**Determination of the pressure at which ScN (rock salt) attains a prescribed density**

The task is to find the pressure at which the density of ScN (rock salt) reaches 4.298 g/cm³, within 0.006 g/cm³. This is answered by calculations with PBE in SIESTA. The settings for which runs can be made are limited to 0, 2, 4 and 6 GPa. Values between or beyond these cannot be calculated.

The first run, at 0 GPa, gives 4.255 g/cm³. The result so far is too low, and since pressure raises the density, the setting 2 GPa is the appropriate next step. It gives 4.297 g/cm³. The result agrees with the target of 4.298 g/cm³ within the tolerance, so the search is complete after two runs.